# Finding a crystal with a target degree of spin polarisation near the Fermi level among crystals that contain titanium

We look for a crystal among 9 crystals that contain titanium with a degree of spin polarisation near the Fermi level of 89.26 %, to within 3.00 %. Each candidate is calculated separately, using LDA in FLEUR. The relaxation of the structures was carried out with PBEsol, before the calculations reported here.

We already have the mean atomic mass for all candidates, as listed here.

| candidate | structure | mean atomic mass (u) |
|---|---|---|
| TiCoNiIr | Pmmm | 89.43 |
| Ti2MnAl2FePd2 | P-4m2 | 59.17 |
| TiCrCN | R3m | 31.47 |
| Hf2TiCrN4 | Pmm2 | 64.11 |
| TiGaFe2 | Heusler | 57.32 |
| TiVFe2 | P4/mmm | 52.62 |
| HfTiSi | half-Heusler | 84.81 |
| TiVO4 | Cmmm | 27.13 |
| SrEuTi2O6 | I-42m | 43.13 |

In earlier results for crystals that contain titanium, the degree of spin polarisation near the Fermi level has mostly been lower where the mean atomic mass is higher, so the mean atomic mass serves as a guide for picking candidates. Our first calculation, for HfTiSi, gives a degree of spin polarisation near the Fermi level of 19.61 %. Since the value is too low, we pick SrEuTi2O6, whose mean atomic mass is lower at 43.13 u. The calculation gives 87.18 %. Its result is within the tolerance, so the search stops here with this crystal as the answer.